We search among 14 crystals that contain sodium for one with an elastic constant C11 of 58 GPa within 4 GPa, computing one candidate after the other with PET-MAD-S 1.6+D3(BJ) in UPET 0.3.1. For each candidate, the table gives the formation energy known from earlier calculations.

```
candidate          structure  formation energy (eV/atom)
NaSbF4                  R-3m                     -2.5904
NaGaTeS                  R3m                     -0.8712
NaAsF4                  R-3m                     -2.3241
NaBiSe2                 P3m1                     -0.6748
NaAgSe                P4/nmm                     -0.6656
NaBiF4                  R-3m                     -2.7432
Na4SrTe2F2            P4/mmm                     -1.8462
KNaSe                 P4/nmm                     -1.2925
NaLiSe                P4/nmm                     -1.3553
NaCdF3      cubic perovskite                     -2.5052
NaHgSb              P6_3/mmc                     -0.2924
Na4SrSe2F2            P4/mmm                     -1.9860
NaPF4                   R-3m                     -2.1475
NaYF4                   R-3m                     -4.0001
```

Earlier results on crystals that contain sodium guide the search. In that group, crystals whose formation energy is higher mostly have a lower elastic constant C11.

1. The first candidate is Na4SrSe2F2, and its elastic constant C11 comes out as 66 GPa.
2. Since the value is too high, we choose Na4SrTe2F2, with a higher formation energy of -1.8462 eV/atom, and obtain 56 GPa.

The result satisfies the target 58 GPa, so the search ends here. It takes two runs.